We want the biaxial strain in the (0001) plane at which the volume per atom of MgGeN2 (P3m1) comes to 11.912 Å³, give or take 0.020 Å³. Calculations with MS2 in VASP 6.6.1 should tell us. For this study, runs are limited to -2.25, -1.5, -0.75 and 0 %, with nothing in between.

Our first run is at -1.5 %. It comes out at 11.780 Å³. So far the result is too low. We know that stretching a crystal usually gives it more volume, so that points to 0 % as the next setting. It gives 12.049 Å³. The straight line through the two most recent runs hits the target around -0.76 %. At -0.75 %, the nearest available setting, we get 11.915 Å³. The search ends here, since this is within the tolerance. Total: three runs.